Finding a target maximum zone-centre phonon frequency without LO shift among crystals of two elements

Which of 13 crystals of two elements has a maximum zone-centre phonon frequency without LO shift of 324 cm⁻¹, within 20 cm⁻¹? The maximum zone-centre phonon frequency without LO shift is calculated with r2SCAN+D3(BJ) in the unnamed code, one candidate at a time. Earlier calculations provide the mean nearest-neighbour distance for each candidate, as listed in the table.

```
candidate  structure  mean nearest-neighbour distance (Å)
WS2         P6_3/mmc                                 2.40
TiO2        I4_1/amd                                 1.93
La2O3          P-3m1                                 2.43
H4C5          P2_1/c                                 1.12
ZnS           P6_3mc                                 2.32
SnS2       CdI2 type                                 2.57
HfS2       CdI2 type                                 2.54
ZrS2       CdI2 type                                 2.56
MgO        rock salt                                 2.09
MoS2        P6_3/mmc                                 2.40
SnO           P4/nmm                                 2.22
La2Se3         P-3m1                                 2.99
AlN         wurtzite                                 1.88
```

Earlier work on crystals of two elements shows a trend. A larger mean nearest-neighbour distance mostly comes with a lower maximum zone-centre phonon frequency without LO shift. The next candidate is chosen with this in mind. WS2 is calculated first. It gives 444 cm⁻¹. This is too high. So a crystal with a larger mean nearest-neighbour distance is next: La2O3, with a mean nearest-neighbour distance of 2.43 Å. It gives 445 cm⁻¹. The result for La2O3 moved away from the target. This goes against the rule of thumb. So the mean nearest-neighbour distance is not all that counts. The search goes on. Since the result is too high, HfS2 comes next. Its mean nearest-neighbour distance of 2.54 Å is larger. The calculation gives 336 cm⁻¹. This crystal meets the target of 324 cm⁻¹. No more candidates need testing.